**Selecting a crystal by minimum direct gap among crystals of three elements**

Target: a minimum direct gap of 2.271 eV within 0.100 eV. Candidates: 11 crystals of three elements. Calculations: PBE, Elk, one at a time. Before these calculations, the structures had been relaxed with LDA. Known in advance, the mean atomic mass of every candidate:

```
candidate,mean atomic mass (u)
NaSnP (P6_3mc),57.56
Al3InN4 (Pm-3m),31.47
ZrTiO4 (P-4m2),33.85
RbLaF4 (R-3m),50.06
BaZrO3 (cubic perovskite),55.31
TiSnO4 (Cmmm),38.43
In3AsP2 (P3m1),80.22
SrTiO3 (cubic perovskite),36.70
CuSbCl4 (P2/m),54.52
In3AsP2 (Imm2),80.22
Al3As2P (P3m1),43.63
```

Among crystals of three elements, a higher mean atomic mass has mostly gone with a smaller minimum direct gap in earlier results. The choice of candidate follows this trend.

1. First, In3AsP2 (P3m1). Result: 0.383 eV.
2. Too low. Next candidate, lower in mean atomic mass: NaSnP (57.56 u), with 1.428 eV.
3. Estimate (straight line, last two results): mean atomic mass of 39.28 u. Remaining candidate closest to it: TiSnO4, 38.43 u. Result: 1.854 eV.
4. Below the target, so the choice moves to a lower mean atomic mass. ZrTiO4 (33.85 u) gives 2.529 eV.
5. Linear estimate from the last two results: mean atomic mass about 35.60 u. Closest remaining candidate: SrTiO3, at 36.70 u. Result: 2.267 eV.

The target is 2.271 eV, and this crystal meets it. Total: five runs.